At which share of Ge replaced by Sn does the bulk modulus of SiGe3O8 (P2/m) reach 254.3 GPa, within 2.0 GPa? I answer this with r2SCAN calculations in the unnamed code. Runs are available at 0, 33.3, 66.7 and 100 % and at no other settings.

The first run, at 66.7 %, gives 243.6 GPa. The value is below the target. To find the direction, I run a second point at 100 %, which gives 228.8 GPa. Fitting a straight line to the last two runs, I expect the target near 43 %. The run at 33.3 %, the nearest option, gives 254.1 GPa. The value is close enough to 254.3 GPa, so I end the search after three runs.